### A search over thickness of a film with (11-20) faces for a chosen mean nearest-neighbour distance of CoCu (WC type)

The aim was to find the thickness of a film with (11-20) faces at which the mean nearest-neighbour distance of CoCu (WC type) reached 2.396 Å, within 0.001 Å. This was done with PET-OMat-S calculations in UPET. Runs could be performed only at 4.9, 6.1, 7.4 and 8.6 Å.

The first run, at 6.1 Å, gave 2.378 Å. Too low a value had been obtained, and with only one run the direction was unclear. At 7.4 Å, the second run gave 2.385 Å. The change had been in the right direction but too small, so 8.6 Å was tried next and gave 2.396 Å. This met the target within the tolerance, which concluded the search.